# Tuning the mean nearest-neighbour distance of MnZnO2 (P3m1) by biaxial strain in the (0001) plane

I wanted to know at which biaxial strain in the (0001) plane the mean nearest-neighbour distance of MnZnO2 (P3m1) reaches 2.004 Å, within 0.002 Å. I answered this with calculations using SevenNet-l3i5 in SevenNet 0.13.0. The answer has to come from runs at -3, -1.5, 0 and +1.5 %, as I cannot run at any other setting.

A first calculation at 0 % gives 2.025 Å.

So far the value is too high. Since stretching a crystal usually moves its atoms apart, I moved to -3 %, which gives 2.005 Å. That result lies close enough to the target of 2.004 Å, and the search stops after two runs.